Take SnO2 (C222_1). We change its biaxial strain in the (010) plane until the volume per atom is 23.85 Å³, within 0.04 Å³. The calculations are PBE, done in the unnamed plane-wave code. Nothing between the listed points is computed. The available settings are -1.5, -0.75, 0, +0.75 and +1.5 %.

First try: 0 %. That gives 23.54 Å³. Right now we are too low. From physics, stretching a crystal usually gives it more volume. So the next run should use +1.5 %. That run gives 23.93 Å³. The target lies between the results at 0 % and +1.5 %. So we try +0.75 %, which is in between. It gives 23.73 Å³. So no available setting meets the target of 23.85 Å³. The neighbours +0.75 % and +1.5 % bracket it. Both results miss the tolerance. The nearer one is +1.5 %, giving 23.93 Å³. A linear estimate puts the target at about +1.20 %.

Here are all the runs from above, in the order they were made.

| strain (%) | volume per atom (Å³) |
|---|---|
| 0 | 23.54 |
| 1.5 | 23.93 |
| 0.75 | 23.73 |